Finding the pressure that gives HfO2 (P4_2/nmc) a wanted band gap

For HfO2 (P4_2/nmc), we search for the pressure that yields a band gap of 6.383 eV, allowing a deviation of 0.005 eV. Each trial is a calculation with HSE06@PBE in GPAW. The structures used here were not relaxed with the same method but had been relaxed beforehand with PBEsol. The settings available for the runs are limited to 0, 4, 8 and 12 GPa.

A first calculation at 0 GPa returns 6.463 eV. The first run already used a setting at one end of the available range, and its value came out too high. Only settings on one side of it are therefore left to try, so the search moves on to 4 GPa, which gives 6.420 eV. A straight line through the last two runs reaches the target at about 7.4 GPa. The nearest available setting is 8 GPa, and there the result is 6.386 eV. That is within the tolerance around the target of 6.383 eV, which brings the search to an end.